## The band gap of crystals of space group Imma and the search for a given value

Among 11 crystals of space group Imma, I looked for one with a band gap of 6.7 eV, within 0.1 eV, calculating the band gap with mBJ in VASP 6.6.1 for one candidate at a time. The crystal structures had been relaxed beforehand with PBEsol. For all candidates the mean atomic mass was already available, as follows:

```
candidate,mean atomic mass (u)
SrSnO3,50.9
MgAl2O4,20.3
ZnCdGeO4,44.9
Y2HfTiO7,46.9
LaAlO3,42.8
ZnCdSiO4,38.6
Cd2SnO4,58.2
MgZnGeO4,32.3
MgIn2O4,45.4
MgGa2O4,32.5
InGaZnO4,44.8
```

Among crystals of space group Imma, a higher mean atomic mass has mostly gone together with a smaller band gap in earlier results, and this guided the search.

1. For Cd2SnO4, the first candidate, the result was 2.3 eV.
2. As the value was too low, I moved to MgAl2O4, whose mean atomic mass of 20.3 u is lower. It gave 6.7 eV.

This crystal is therefore the one sought, found after two runs.